The workflow varies the share of Sn replaced by Ge for SnO2 (rutile). It stops when the calculated density is within 0.03 g/cm³ of 6.26 g/cm³. All runs use PBEsol+D3(BJ) in SIESTA. Only the settings 0, 25, 50, 75 and 100 % are available for runs.

Run one uses 50 %. It yields 6.42 g/cm³.
The result lies above the target. The direction of change is not yet known. The next run, at 75 %, gives 6.25 g/cm³.
This meets the tolerance. The workflow ends the search.